Here the task is to find which strain along [001] under uniaxial stress gives PdPtSe4 (P2_1/c) a transverse strain of -0.752 %, within 0.200 %, and rev-vdW-DF2 calculations in VASP do the work. We're limited here, because the only settings available for a run are -2, -1, +1 and +2 %.

We start at +2 %, which gives -1.200 %. The value so far is too low, and since a crystal that is stretched in one direction usually shrinks across it, the next setting to try is +1 %, which gives -0.388 %. The target of -0.752 % lies between the results for the neighbouring settings +1 % and +2 %, and since there is nothing available between them and neither result is within the tolerance, no setting meets the target. The closest is +1 %, with -0.388 %. A straight line between the two would hit the target at about +1.4 %.